Searching crystals of space group Cm for a given formation energy

This brief searches 11 crystals of space group Cm for one whose formation energy is -1.47 eV/atom, to within 0.10 eV/atom. Each candidate is calculated in turn with PBE, using CP2K.

For each candidate, the volume per atom is already available from earlier calculations.

| candidate | volume per atom (Å³) |
|---|---|
| Zn6CdHgSe8 | 25.39 |
| Y2HfTiO7 | 15.62 |
| Al2GaInN4 | 12.30 |
| LuScAlGaO6 | 11.54 |
| Si2GeSn | 24.95 |
| AlGa3Bi2As2 | 28.43 |
| Al5GaN6 | 10.83 |
| Ir3TeSe5 | 21.09 |
| YSc3InN5 | 12.54 |
| Ba2Sr2Si5Sn3 | 29.21 |
| Zn5Te2Se2S | 25.30 |

Within crystals of space group Cm, those with a larger volume per atom have mostly shown a higher formation energy in earlier results, and this guides the search.

Calculating AlGa3Bi2As2 first gives a formation energy of -0.13 eV/atom.

To bring the value down, the search moves to a smaller volume per atom. With 21.09 Å³, Ir3TeSe5 is chosen, and it gives -0.26 eV/atom.

Since the value is too high, we turn to YSc3InN5, with a smaller volume per atom of 12.54 Å³. The result is -1.44 eV/atom.

With this result, the search has found its crystal after three runs.